To find the biaxial strain in its plane that gives MoSe2 (single layer) a mean nearest-neighbour distance of 2.530 Å within 0.001 Å, I ran a series of MACE-MPA-0+D3(BJ) calculations with MACE. Only a fixed set of settings could be run, namely -1, -0.5, 0, +0.5 and +1 %.

A first run at 0 % resulted in 2.535 Å.

The last result was too high, and because stretching a crystal usually moves its atoms apart, the following run used −0.5 %. It returned 2.532 Å.

A linear estimate from the last two results puts the target near −0.83 %. I used the closest available setting, −1 %, which gave 2.529 Å.

With this value inside the tolerance, I ended the search, having made three runs.